### Choice of share of N replaced by P for a set mean nearest-neighbour distance of GaN (zinc blende)

Which share of N replaced by P gives GaN (zinc blende) a mean nearest-neighbour distance of 2.194 Å? The tolerance is 0.020 Å. Runs with PBE in VASP settle this. Runs are available only at the following settings: 0, 25, 50, 75 and 100 %.

The first run, at 25 %, gives 2.057 Å. This falls short of the target. A second setting is tried to see the trend. At 0 % the result is 1.970 Å. A straight line through the last two runs reaches the target at about 64 %. The nearest available setting is 75 %. It gives 2.185 Å. This lies within the tolerance, and the search ends.